The strain along [001] under uniaxial stress giving a density of 4.19 g/cm³ ± 0.01 g/cm³ for Al2Ga2PN3 (Cm) is sought. Runs are made with PET-OMat-S in UPET 0.3.1. No settings other than -2, -1, 0, +1 and +2 % can be run.

A first run at 0 % gives 4.15 g/cm³. Result so far: too low. It is known that stretching a crystal usually lowers its density. Accordingly, -1 % was run next and gave 4.17 g/cm³. By a straight line through the two latest results, the target lies at about -2.0 %. The run at -2 %, nearest to it, gives 4.19 g/cm³. The target of 4.19 g/cm³ is met at -2 % (4.19 g/cm³). Total: three runs.

All runs described above are listed below in the order in which they were carried out.

| strain (%) | density (g/cm³) |
|---|---|
| 0 | 4.15 |
| -1 | 4.17 |
| -2 | 4.19 |